Searching crystals that contain oxygen for a target band gap

Which of 11 crystals that contain oxygen has a band gap of 3.353 eV, within 0.100 eV? The band gap is determined for one candidate at a time with Quantum ESPRESSO using PBE.

The table below lists the formation energy of each candidate, taken from earlier calculations.

| candidate | formation energy (eV/atom) |
|---|---|
| ZnNi2O4 (spinel) | −0.963 |
| HfAl2PbO6 (Imm2) | −2.576 |
| Ca2Cu3O5 (Immm) | −1.462 |
| ScAlIn2O6 (P4/mmm) | −1.745 |
| BaSc2ZrO6 (R32) | −3.174 |
| Lu4AlGa3O12 (R3) | −2.787 |
| TiCdSO2 (P4/mmm) | −1.695 |
| HfGeO4 (Ima2) | −2.412 |
| TaAlO4 (Pbcn) | −2.903 |
| Ba2SnPbO6 (I4/m) | −1.869 |
| LiScMn2O4 (Pmmm) | −2.003 |

Earlier results for crystals that contain oxygen show that those with a higher formation energy mostly have a smaller band gap, and this trend guided the choice of candidates. The search starts with TiCdSO2, for which the calculation gives 0.000 eV. Since the target is undershot, the next candidate is TaAlO4, whose formation energy is lower at −2.903 eV/atom, and it returns 3.383 eV. This value matches the target of 3.353 eV within the tolerance, so this crystal is the one sought.